The question to be answered is which of 17 films that contain sulfur has an ionisation energy of 6.846 eV, within 0.100 eV. The ionisation energy is calculated for one candidate at a time with r2SCAN in the unnamed code. For each candidate, the band gap has been calculated previously. These values are collected in the table.

```
candidate	crystal structure	film	band gap (eV)
Lu4S5O(100)	C2	9.8 Å	2.9
Ag2S3(100)	Fdd2	9.0 Å	1.1
CdHgS2(100)	Pna2_1	3.6 Å	1.7
Pb2SeS(110)	P2/m	11.0 Å	1.0
CsAg3S2(100)	C2/m	14.6 Å	0.8
Hg3TeS2(11-20)	P3m1	8.8 Å	1.0
BaSrZn2S2O2(010)	Amm2	9.6 Å	2.4
KAuS(100)	Cmcm	6.3 Å	2.5
SrSnS3(010)	Pnma	3.9 Å	3.0
Na2In3AgS6(010)	C2/m	11.3 Å	2.3
Pb7SeS6(100)	C2/m	8.6 Å	1.0
MgCd5SeS5(10-10)	P31m	12.4 Å	2.3
In2S3(10-10)	R-3c	7.6 Å	1.9
KBiS2(10-10)	R-3m	4.8 Å	0.8
BaLi2GeS4(100)	I-42m	16.7 Å	2.5
ZnCd2Hg3Te3S3(010)	Cm	13.0 Å	0.8
Zn2SeS(11-20)	P3m1	9.9 Å	2.7
```

For films that contain sulfur, earlier results indicate that the ionisation energy is mostly higher where the band gap is larger. This trend is used in choosing the next candidate.

Ag2S3(100) is calculated first. The result is 5.709 eV.

This is too low, so a crystal with a larger band gap is taken next: Na2In3AgS6(010), whose band gap is 2.3 eV. It gives 5.519 eV.

The outcome for Na2In3AgS6(010) moves away from the target, so the band gap is seen to be an imperfect guide. The search is continued with the remaining candidates. A value below the target calls for a crystal with a larger band gap. The choice falls on Lu4S5O(100) (2.9 eV), which yields 5.839 eV.

Since the result falls short of the target, the next candidate should have a larger band gap. SrSnS3(010) is chosen (3.0 eV), and 6.791 eV is obtained.

The search is concluded here, as this crystal gives the required value.